We want to find the share of C replaced by Si at which TaC (rock salt) has a density of states near the Fermi level of 0.605 states/eV per atom, give or take 0.020 states/eV per atom. To get there, we run PBE in VASP 6.6.1. The runs are limited to 0, 25, 50, 87.5 and 100 %, with nothing in between.

Our first run is at 0 %, and it comes out at 0.308 states/eV per atom. Too low on the first try, and that was at the end of the range, so there is nothing further in that direction. We go to 50 %, which comes out at 0.462 states/eV per atom.

A straight line through the last two runs hits the target at about 96 %. The nearest setting we can use is 100 %, which gives 0.609 states/eV per atom. This is close enough to 0.605 states/eV per atom, within the tolerance, so the search is done after three runs.